## Which of the crystals of space group C2/m has the transverse speed of sound we want

I used PET-OMat-S in UPET 0.3.1 to find which of 10 crystals of space group C2/m reaches a transverse speed of sound of 3.6 km/s. The tolerance was 0.1 km/s, and each run covered one candidate. Each candidate's volume per atom is known from earlier calculations, as follows:

```
candidate,volume per atom (Å³)
TaGaO4,12.890
Fe2Ni3,11.133
FeRu5Sn6,19.826
Pb3Se2S,29.020
Ag3Mo5,16.405
KNa2N9,16.966
CoNi2B3,7.949
Ta3NbN4,10.793
LaY3Al8,20.908
Ta4Co7Ni,12.654
```

The choice was guided by earlier results for crystals of space group C2/m. In those, a larger volume per atom mostly came with a lower transverse speed of sound.

Ta4Co7Ni came first. Its transverse speed of sound is 2.9 km/s.

This falls short. CoNi2B3 has a smaller volume per atom, 7.949 Å³, so I tried it next. It gives 4.0 km/s.

The last two results, on a straight line, reach the target at a volume per atom near 9.660 Å³. Among the candidates left, Ta3NbN4 is nearest with 10.793 Å³. It comes out at 3.7 km/s.

This is the one. The search among the crystals stops here.